# Solution: choosing the strain along [100] under uniaxial stress that gives BPO4 (I222) its wanted mean nearest-neighbour distance

Problem: at which strain along [100] under uniaxial stress does the mean nearest-neighbour distance of BPO4 (I222) reach 1.511 Å, within 0.001 Å? Calculations with PBE+D3(BJ) in VASP answer this. The setting must be one of -1.5, 0, +1.5 and +3 %, as no other runs are possible.

To begin, 0 % is tried, giving 1.518 Å. Known from physics: stretching a crystal usually moves its atoms apart. With the current value too high, the search moves to -1.5 % and obtains 1.511 Å. That result is close enough to the target of 1.511 Å, and the search stops after two runs.